## The degree of spin polarisation near the Fermi level of crystals that contain nitrogen: a targeted search

This protocol describes a search through 13 crystals that contain nitrogen for a degree of spin polarisation near the Fermi level of 97.4 %, within 3.0 %. The candidates are calculated one by one with VASP at the LAK level. All structures come from a preceding relaxation carried out with PBE. The table below lists the mean atomic mass of each candidate, which is already known.

| candidate | structure | mean atomic mass (u) |
|---|---|---|
| VAl3N | Pm-3m | 29.18 |
| VCo3N | Pm-3m | 48.35 |
| ZrTiN2 | P-6m2 | 41.78 |
| Mn6PtIrN2 | P4/mmm | 74.49 |
| FeMo3N4 | P2/m | 49.97 |
| Nb2VN3 | Immm | 46.46 |
| NbCrN2 | P-6m2 | 43.23 |
| VPbSbN | P3m1 | 98.48 |
| TiW3CN3 | P3m1 | 81.68 |
| TaCrN2 | P4/mmm | 65.24 |
| TaMn6PtN2 | P4/mmm | 73.37 |
| MoTeBr2N2 | P-6m2 | 68.56 |
| Fe2Co2N | P4/mmm | 48.71 |

To guide the choice, we rely on a trend seen in earlier results for crystals that contain nitrogen: where the mean atomic mass is higher, the degree of spin polarisation near the Fermi level is mostly lower.

We begin with VPbSbN. Result: 14.3 %. Too low. The next candidate should have a lower mean atomic mass, so we take FeMo3N4, whose mean atomic mass is 49.97 u. Result: 8.7 %. FeMo3N4 does not follow the rule of thumb: its result lies further from the target. This shows that the mean atomic mass is not all that matters. The search continues. We are below the target and go to a lower mean atomic mass: the calculation for ZrTiN2, with a mean atomic mass of 41.78 u, yields 27.6 %. That is too low, so a crystal with a lower mean atomic mass is next: VAl3N, with a mean atomic mass of 29.18 u. It gives 97.8 %. This crystal is therefore the one we were looking for, and the search ends after four runs.